The strain along [001] under uniaxial stress is to be found at which BaLiF3 (cubic perovskite) has a minimum direct gap of 6.543 eV, within 0.010 eV. Calculations are done with PBEsol in FLEUR MaX-R8.1. The available settings are limited to 0, +1, +2 and +3 %.

A first run at +2 % gives 6.471 eV. This lies below the target. For a second point, the run at +1 % gives 6.544 eV. The target is reached within the tolerance, and the search is stopped. Interpolation between runs puts exactly 6.543 eV at about +1.01 %.